For LiInO (P4/mmm), I searched for the biaxial strain in the (110) plane that gives a mean nearest-neighbour distance of 2.135 Å within 0.002 Å, using calculations with rSCAN in VASP 6.6.1. Runs were possible only at 0, +1.5, +3 and +4.5 %, so I had to choose from these values.

For a starting point I chose 0 %. This gave 2.152 Å. Since I had started at one end of the range and the result was too high, I could only move in one direction. I chose +1.5 % next, and it gave 2.136 Å. The result is within the tolerance, which ended the search after two runs.